# Search among crystals of space group I-4 for a crystal with a specified minimum direct gap

We searched 10 crystals of space group I-4 for a crystal whose minimum direct gap equals 4.945 eV to within 0.060 eV, calculating one candidate at a time with HSE06@PBE in GPAW 26.7.0. These calculations were performed on structures previously relaxed with PBEsol. Known values of the mean atomic mass for all candidates were as follows.

| candidate | mean atomic mass (u) |
|---|---|
| Ga2HgSe4 | 93.70 |
| HfSi4C5 | 35.09 |
| GeSnSe4 | 84.54 |
| YNbSi2O8 | 30.50 |
| Ga5SbP4 | 59.43 |
| CaIn2Se4 | 83.66 |
| Ga2HgS4 | 66.90 |
| GaInAg2Te4 | 113.84 |
| Ga2HgTe4 | 121.49 |
| AlHgBiTe4 | 135.28 |

Earlier results for crystals of space group I-4 showed that those with a higher mean atomic mass mostly had a smaller minimum direct gap. This guided the choice of candidates.

1. The first candidate was CaIn2Se4, for which the minimum direct gap came out as 2.580 eV.
2. The next candidate, YNbSi2O8, was chosen for its lower mean atomic mass of 30.50 u, because the previous value was too low. It gave 4.931 eV.

This value agreed with the target of 4.945 eV within the tolerance, and the crystal was taken as the one sought.